# Pressure as a means of setting the volume per atom of ZnSiPbS4 (R3m)

The aim is to find, by calculation with PBE+D3(BJ) in VASP, the pressure for which the volume per atom of ZnSiPbS4 (R3m) equals 19.40 Å³ within 0.10 Å³. Calculations are available at 0, 1.5, 3, 4.5 and 6 GPa and at no other settings.

Starting at 0 GPa gives a value of 22.20 Å³. With the current result too high, the next step follows from the fact that pressure lowers the volume per atom. That step is 3 GPa, and its value is 20.48 Å³.

A straight line through the last two runs reaches the target at about 4.9 GPa. The nearest available setting is 4.5 GPa, which gives 19.91 Å³. A linear estimate from the last two results puts the target near 5.8 GPa. The closest setting that can be used is 6 GPa, where the result is 19.43 Å³. With this result inside the tolerance, the search stops here, having taken four runs.